# HfMnO3 (R3c): adjusting biaxial strain in the (0001) plane to reach a chosen volume per atom

Goal: find the biaxial strain in the (0001) plane at which the volume per atom of HfMnO3 (R3c) reaches 12.02 Å³, within 0.01 Å³. We run PBE calculations in VASP 6.6.1. We can run the calculations only at -0.75, 0, +0.75 and +1.5 %.

First run at 0 %: 12.11 Å³.

So far the value is too high, and stretching a crystal usually gives it more volume. This points to -0.75 % as the next setting. It gives 12.02 Å³. The value is close enough to 12.02 Å³, so the search closes after two runs.